Take 13 crystals that contain gallium. We look for a minimum optical phonon frequency of 54 cm⁻¹, with a tolerance of 2 cm⁻¹. We calculate one crystal after another with PET-OMAD-S in UPET.

Earlier calculations already give the bulk modulus for each candidate. The table shows them.

| candidate | bulk modulus (GPa) |
|---|---|
| Ga2In4Sb5N (P3m1) | 47.6 |
| Ga2In4Sb3P3 (P3m1) | 52.7 |
| GaIn3N4 (P-4m2) | 140.1 |
| Ga4InAs2N3 (R3m) | 101.3 |
| Al2Ga3Sb3P2 (R3m) | 60.0 |
| Ga2In2Sb3P (P3m1) | 49.1 |
| GaAl3As4 (Pm) | 68.7 |
| GaCdCu (Pmmm) | 78.0 |
| Ga13Ge2 (R-3m) | 42.7 |
| GaB2SbAs2 (I-4m2) | 94.0 |
| GaIn3As4 (P-4m2) | 53.5 |
| Ga3InSb3N (R3m) | 62.2 |
| GaInSb2N4 (R3m) | 91.1 |

Among crystals that contain gallium, earlier results link the two properties. A higher bulk modulus mostly comes with a higher minimum optical phonon frequency. That guides the next choice.

Take GaB2SbAs2 first. It gives 89 cm⁻¹. The result is too high, so the next bulk modulus should be lower. Ga2In2Sb3P has 49.1 GPa. It gives 32 cm⁻¹. A linear estimate from the last two points says the bulk modulus should be about 66.4 GPa. The closest remaining candidate is GaAl3As4, with 68.7 GPa. Its result is 55 cm⁻¹. GaAl3As4 meets the target. It gives 55 cm⁻¹. The search took three runs.